Below, the share of W replaced by Co is varied for TaWMo (P3m1) until its lattice parameter c lies within 0.0030 Å of 2.7852 Å. The calculations were done in MACE 0.3.16 with MACE-MPA-0. Keep in mind that runs exist for 0, 33.3, 66.7 and 100 % only.

At 66.7 %, the first run gives 2.7535 Å. That is too low, and one run alone does not show which way to go, so a second run is made at 33.3 %. It gives 2.7858 Å. Since this is within the tolerance, the search is complete. Interpolation between the runs places an exact 2.7852 Å at about 33.9 %.